Question: which of 8 crystals of space group Pnma has an electronic permittivity of 5.30, within 0.10? The electronic permittivity is calculated for one candidate at a time with PBE in VASP.

From earlier calculations, the band gap of each candidate is:

```
candidate  band gap (eV)
YAlO3                5.6
GeO2                 2.7
BiSeCl               1.6
Mg3PN                1.6
SrF2                 7.0
SrH2                 3.1
Li2HIO               4.3
NaTaO3               2.6
```

For crystals of space group Pnma, earlier results link a larger band gap to a lower electronic permittivity in most cases. The choice of candidates follows that trend.

Starting with Mg3PN gives an electronic permittivity of 8.87.

Too high. Moving to a larger band gap, the next candidate is YAlO3 (5.6 eV), which gives 4.11.

A straight line through the last two results puts the target at a band gap of about 4.6 eV. Of the remaining candidates, Li2HIO comes nearest (4.3 eV), and it gives 2.77.

Against expectation, Li2HIO lands further from the target. Band gap alone does not decide the outcome, and the search goes on. Next, NaTaO3, picked for its smaller band gap of 2.6 eV because the last value was too low. It returns 5.28.

That matches the target of 5.30, and the search ends after four runs.